# Finding the pressure at which Y2Sc2AlN5 (R3m) has the wanted band gap

Using r2SCAN in VASP, we search for the pressure that brings the band gap of Y2Sc2AlN5 (R3m) to 0.46 eV, accepting any result within 0.01 eV. Before these calculations, the structures had already been relaxed with PBEsol. We can run the calculation at 0, 5, 10, 15 and 20 GPa, but not at settings between these values.

The first run, at 0 GPa, gives 0.53 eV. The first run already used the setting at the end of the range, and its value came out too high. Only settings on one side remain, so the next run used 10 GPa, which gave 0.41 eV. Drawing a straight line through the last two results puts the target at roughly 5.8 GPa. The next run was therefore at 5 GPa, the nearest available setting, and gives 0.47 eV. This lies close enough to the target value of 0.46 eV, so no further runs are needed.